Identifying a crystal with a given basal-plane Drude plasma energy among crystals of space group P-6m2

Among 11 crystals of space group P-6m2, we look for a basal-plane Drude plasma energy of 7.63 eV, allowing a tolerance of 0.20 eV. The basal-plane Drude plasma energy is computed with PBEsol in Quantum ESPRESSO, one candidate at a time.

The volume per atom of each candidate is known from earlier calculations and is listed in the following table.

| candidate | volume per atom (Å³) |
|---|---|
| PtIr3 | 14.35 |
| TaW2N3 | 10.25 |
| Nb2MoCN2 | 10.55 |
| Ti2CN | 11.31 |
| Ta2NbCN2 | 10.82 |
| CuRu3 | 13.02 |
| HfTiN2 | 10.38 |
| NiIrRu2 | 12.92 |
| TiTa2CN2 | 10.51 |
| Nb2VCN2 | 10.11 |
| RhRu3 | 13.37 |

For crystals of space group P-6m2, earlier results indicate that the basal-plane Drude plasma energy is mostly higher when the volume per atom is larger. The search makes use of this. The search begins with TaW2N3. Its basal-plane Drude plasma energy is 6.38 eV. With the result below the target, we continue with Ti2CN, whose volume per atom is larger at 11.31 Å³. It gives 3.21 eV. With Ti2CN, the value moves away from the target rather than toward it, showing that the volume per atom is not the only factor. The search goes on. Since the result is too low, the next candidate should have a larger volume per atom. We choose PtIr3, with 14.35 Å³, and obtain 7.63 eV. No further crystals need to be examined, since this one meets the target within the tolerance.